Which of 12 crystals of 5 elements has a formation energy of -0.800 eV/atom, within 0.100 eV/atom? We calculate the formation energy for one candidate at a time, with PBEsol in the unnamed plane-wave code.

For each candidate, earlier calculations provide the mean nearest-neighbour distance. The following table collects them.

| candidate | structure | mean nearest-neighbour distance (Å) |
|---|---|---|
| Ge2BiSb3Te5Se3 | Cm | 2.7322 |
| Li2YSbTe2Se2 | P2/m | 2.8500 |
| KEuHfNbO6 | F-43m | 2.1654 |
| ZrHfGeSnO8 | I-4 | 1.9270 |
| Y3Al2GaIn2N8 | Cm | 2.1743 |
| ScZn2Al2InO8 | C2/m | 1.9638 |
| SiGe3SnPb2C | Amm2 | 2.3508 |
| Tl8Te2SeC4S | R3m | 2.4019 |
| Cd2SiGeAs3P | P1 | 2.3812 |
| MgCuAgSiSe4 | I-4 | 2.3862 |
| K2Ag4IBrCl4 | Pm | 2.6979 |
| Sr2ZnCu2S2O2 | I4/mmm | 2.2916 |

For crystals of 5 elements, earlier results link mean nearest-neighbour distance and formation energy. Where the mean nearest-neighbour distance is larger, the formation energy is mostly higher too. This helps us pick candidates.

Our first choice is ScZn2Al2InO8. The calculated formation energy is -2.423 eV/atom. This is too low. So we pick a crystal with a larger mean nearest-neighbour distance: SiGe3SnPb2C, with 2.3508 Å. It gives 0.499 eV/atom. A linear estimate through the two most recent results gives a mean nearest-neighbour distance of about 2.1788 Å. Of the candidates still available, Y3Al2GaIn2N8 lies nearest at 2.1743 Å, and its result is -0.841 eV/atom. It is within the tolerance, so the search ends with this crystal.